**Exercise: tuning the minimum direct gap of B2PN (P3m1) through the strain along [1-100] under uniaxial stress**

Our target is a minimum direct gap of 0.795 eV for B2PN (P3m1), with a tolerance of 0.020 eV. The quantity to vary is the strain along [1-100] under uniaxial stress. Calculations are done with WC in ABINIT. The geometries used here come from an earlier relaxation with PBEsol. Runs are possible only at the settings 0, +0.8, +1.6 and +2.4 %.

We begin at 0 %. The result is 0.925 eV. The first setting lies at the end of the range. Its value is too high. So the search continues on the one side that is left, with +0.8 %. This gives 0.846 eV. From the last two points, a straight line predicts the target at roughly +1.32 %. We choose +1.6 %, which is closest. The result is 0.748 eV. The results for +0.8 % and +1.6 % lie on either side of 0.795 eV. These two settings are neighbours. Neither is within the tolerance. We therefore keep +1.6 %, whose result is 0.748 eV. The target would be reached at about +1.22 % on a straight line between them.